**AlB7N8 (Cm): reaching a target minimum direct gap by varying the pressure**

Question: at which pressure does the minimum direct gap of AlB7N8 (Cm) reach 2.02 eV, within 0.01 eV? Calculations with vdW-DF-C09 in SIESTA answer it. The calculations use structures relaxed beforehand with r2SCAN+D3(BJ). Runs are available only at 0, 1, 2 and 4 GPa.

Starting at 0 GPa gives 2.10 eV. The first run used the setting at the end of the range, and its value was too high. Only settings on one side remain. The next run uses 1 GPa and gives 2.02 eV. This meets the target of 2.02 eV. No further runs.